Among 10 crystals that contain magnesium, one with a minimum direct gap of 1.1 eV, within 0.1 eV, was sought. Candidates were calculated one after another with HSE06@PBE in GPAW. The geometries came from an earlier relaxation with PBE.

Each candidate's mean atomic mass was available in advance and is tabulated here.

```
candidate    structure  mean atomic mass (u)
Mg3CdO4          P-4m2                 31.17
Mg3Cd3SeS5        P3m1                 54.12
Mg3CdHg2Te6         Pm                112.68
MgCd3Te4          Amm2                108.99
BaMg2Sb2         P-3m1                 85.89
Mg2AsI             R3m                 62.61
MgWO4             P2/c                 45.36
Mg2Pb4SeS5        P3m1                 93.06
Mg2CdO3          I-4m2                 34.84
MgF2            rutile                 20.77
```

The choice of candidates followed a trend seen in earlier results for crystals that contain magnesium: where the mean atomic mass was higher, the minimum direct gap was mostly smaller. Candidate 1, MgWO4, gave a minimum direct gap of 5.1 eV. The result lay above the target. The next candidate, MgCd3Te4, had a higher mean atomic mass (108.99 u) and gave 1.6 eV. Above target, so the search moved to a higher mean atomic mass: Mg3CdHg2Te6 (112.68 u) gave 1.1 eV. This was the crystal sought, and the search for 1.1 eV ended after three runs.